Looking for the thickness of a film with (001) faces that puts the electron affinity of CsCl (rock salt) at 0.856 eV to within 0.010 eV, using HSE06@PBE calculations in GPAW. The crystal structures were relaxed beforehand with PBEsol. The available settings are limited to 3.4, 6.9, 10.3 and 13.8 Å, and the answer must be sought among these.

Starting point 3.4 Å, result 1.046 eV. Since the first run already used an extreme setting and its value was too high, the search can only move one way. 10.3 Å is next and gives 0.890 eV. The last step helped but didn't reach the target. Next, 13.8 Å, with 0.856 eV. This falls within the tolerance of the target, and the search ends after three runs.